**A scan over the strain along [100] under uniaxial stress to reach a wanted mean nearest-neighbour distance for Zn6Ni5Au (Pmmm)**

For Zn6Ni5Au (Pmmm), we look for the strain along [100] under uniaxial stress at which the mean nearest-neighbour distance comes to 2.5455 Å within 0.0005 Å. All runs use PET-OMat-S and are done in UPET. Runs can be done at -1, -0.5, 0, +0.5 and +1 %, but not at any setting in between or beyond.

A first calculation at -0.5 % yields 2.5429 Å. The current result is too low. Given that stretching a crystal usually moves its atoms apart, the setting +0.5 % is the sensible next step, and it yields 2.5482 Å. A straight line through the last two runs reaches the target at about -0.01 %. The nearest available setting is 0 %, which gives 2.5455 Å. That falls close enough to 2.5455 Å, and the search is done.

The following table gathers the runs above, listed in the sequence in which they were performed.

```
strain (%)  mean nearest-neighbour distance (Å)
-0.5                                     2.5429
0.5                                      2.5482
0                                        2.5455
```